For Cd3Te2S (I-4m2), the biaxial strain in the (100) plane is to be found at which the volume per atom comes to 30.8 Å³ ± 0.1 Å³. Each setting is calculated with PET-OMAD-S in UPET. We can perform runs at -1, 0, +1 and +2 %, but at no other settings.

We begin at +2 %, which yields 31.5 Å³. So far the result is too high. It is known that stretching a crystal usually gives it more volume. The search therefore continues with 0 %, and the calculation returns 30.8 Å³. At 0 %, with 30.8 Å³, the target is met, after two runs in total.